This search covers 9 films with (11-20) faces and looks for an ionisation energy of 5.326 eV within 0.040 eV, using vdW-DF2 as implemented in SIESTA for one candidate after another. Before these calculations, all structures had been relaxed with PBEsol.

Before starting, it helps to have the band gap of each candidate at hand. These values come from earlier calculations:

```
candidate         crystal structure    film  band gap (eV)
AlIn4Sb5(11-20)                 R3m   9.1 Å           0.79
ZnCd2HgO4(11-20)               P3m1   6.9 Å           0.81
CsKBr2(11-20)                 P-3m1   7.1 Å           3.84
GaInSbAs(11-20)                 R3m   6.5 Å           0.29
Al3SbAs2(11-20)                P3m1   6.2 Å           0.30
Sc3C2F(11-20)                 P-3m1   9.9 Å           0.54
CsNiCl3(11-20)             P6_3/mmc  14.2 Å           0.75
AlGaInN3(11-20)                P3m1   4.9 Å           0.77
GaInN2(11-20)                  P3m1   6.7 Å           0.90
```

Earlier results for films with (11-20) faces show that those with a larger band gap mostly have a higher ionisation energy. We use this to guide the choice among the candidates.

First up is Sc3C2F(11-20), with a result of 3.040 eV.

Too low. The next candidate is CsKBr2(11-20), with a larger band gap of 3.84 eV, and it gives 5.342 eV.

This is close enough to the target of 5.326 eV, and the search ends with this crystal after two runs.